Task: find the strain along [001] under uniaxial stress at which the volume per atom of Si2GeSn (P-4m2) reached 23.13 Å³, within 0.02 Å³. Calculations were run with LDA in CP2K 2026.2. Settings available for the runs: -3, -2, -1 and 0 %. Nothing in between could be run.

First run at 0 %: 23.17 Å³. Result too high. Because stretching a crystal usually gives it more volume, the search moved to −2 %, which returned 22.97 Å³.

With the target between the values found at −2 % and 0 %, the next setting chosen was −1 %. It gave 23.07 Å³. Between the neighbouring settings −1 % and 0 % the result crossed the target, 23.13 Å³, but neither run landed within the tolerance. Best result: 0 %, giving 23.17 Å³. A straight-line estimate placed the target near −0.4 %.